The aim is to establish, by PBE calculations in VASP, the strain along [010] under uniaxial stress at which the volume per atom of Al5GaInAs7 (Cm) equals 24.21 Å³ to within 0.03 Å³. The settings that can be calculated are -2, -1, 0, +1 and +2 %. Values in between cannot be run.

A first calculation at 0 % yields 24.34 Å³. The value so far is too high. Since stretching a crystal usually gives it more volume, the next setting is -2 %, on the side this indicates. It gives 24.08 Å³.

A straight line through the last two runs reaches the target at about -1.0 %. The nearest available setting is -1 %, which gives 24.21 Å³. The result is within tolerance of the target of 24.21 Å³, and the search closes here.